Here 16 films with (001) faces that contain carbon are searched for a density of states near the Fermi level of 1.54 states/eV per atom, within 0.02 states/eV per atom. PBE runs in CP2K take them one after another.

Candidates and their mean nearest-neighbour distance, from earlier calculations:

| candidate | crystal structure | film | mean nearest-neighbour distance (Å) |
|---|---|---|---|
| Zr3CN2(001) | I4/mmm | 20.8 Å | 2.279 |
| TaNb2CN2(001) | Immm | 14.0 Å | 2.154 |
| Zr2Hf3C5(001) | – | 12 Å, Zr at the surface | 2.280 |
| TiTa2C3(001) | Immm | 9.4 Å | 2.155 |
| Ta2NbC3(001) | Immm | 9.5 Å | 2.166 |
| TiC(001) | rock salt | 4.3 Å | 2.098 |
| NbInC2(001) | – | 9 Å, In at the surface | 2.235 |
| Zr2HfCN2(001) | Immm | 9.8 Å | 2.226 |
| HfC(001) | rock salt | 4.6 Å | 2.207 |
| HfNbC2(001) | – | 9 Å, Hf at the surface | 2.217 |
| NbC(001) | rock salt | 6.7 Å | 2.168 |
| Ti2NbCN2(001) | Immm | 13.7 Å | 2.110 |
| Co2C(001) | Pnnm | 7.1 Å | 1.863 |
| ScZr2C3(001) | I4/mmm | 20.8 Å | 2.317 |
| Ni3B2C(001) | – | 9 Å, C at the surface | 1.886 |
| Hf3Nb2C5(001) | – | 12 Å, Nb at the surface | 2.187 |

In earlier results on films with (001) faces that contain carbon, mean nearest-neighbour distances and densities of states near the Fermi level mostly move in opposite directions: a larger mean nearest-neighbour distance, a lower density of states near the Fermi level. That guides the choice.

1. First up: Zr2HfCN2(001). Result: 0.36 states/eV per atom.
2. The last result is below the target, so the search moves to a smaller mean nearest-neighbour distance. Co2C(001), with 1.863 Å, gives 1.55 states/eV per atom.

That matches 1.54 states/eV per atom within the tolerance, so this is the crystal.